## Screening crystals of space group Imm2 that contain antimony for a target transverse speed of sound

Among 10 crystals of space group Imm2 that contain antimony, the aim is to find one with a transverse speed of sound of 1.16 km/s, within 0.02 km/s. The transverse speed of sound is calculated with PET-OMat-S in UPET, one candidate at a time.

The starting point is the mean nearest-neighbour distance of each candidate, taken from earlier calculations. The table lists them.

```
candidate    mean nearest-neighbour distance (Å)
Ga2InSbAs2                                 2.560
GaIn2SbP2                                  2.504
Al2GaSb2As                                 2.563
InAu2Sb3                                   2.740
AlGa2Sb2As                                 2.563
GaIn4SbAs4                                 2.625
Ga2InSbP2                                  2.474
Ga2InSbN2                                  2.185
Ga2In3Sb4As                                2.728
AlIn2SbAs2                                 2.635
```

Earlier work on crystals of space group Imm2 that contain antimony links the mean nearest-neighbour distance to the transverse speed of sound inversely. Where the mean nearest-neighbour distance is larger, the transverse speed of sound mostly falls. This guides the selection.

The search starts with GaIn4SbAs4, which gives 2.20 km/s. The target lies below this value. The next crystal should have a larger mean nearest-neighbour distance, and InAu2Sb3, at 2.740 Å, is chosen. Its result is 1.16 km/s. The candidate InAu2Sb3 gives 1.16 km/s and so meets the target of 1.16 km/s. In all, two runs were made.